To locate the pressure at which Ti2SiGe (Pmmm) attains a volume per atom of 14.8 Å³ within 0.1 Å³, we performed PBE calculations in VASP 6.6.1 at several settings. The setup permits computations at 0, 5, 10 and 15 GPa, and no further settings are included in the series.

A first calculation at 15 GPa gives a value of 13.9 Å³. As the current result is too low and pressure lowers the volume per atom, the search continues on the side this indicates, with 10 GPa. That run gives 14.3 Å³. A straight line through the last two runs reaches the target at about 3.8 GPa. The nearest available setting is 5 GPa, and there the calculation gives 14.8 Å³. After three runs, the setting 5 GPa gives 14.8 Å³ and so meets the target of 14.8 Å³.

The runs described above are listed in the table below in the order in which they were carried out.

| pressure (GPa) | volume per atom (Å³) |
|---|---|
| 15 | 13.9 |
| 10 | 14.3 |
| 5 | 14.8 |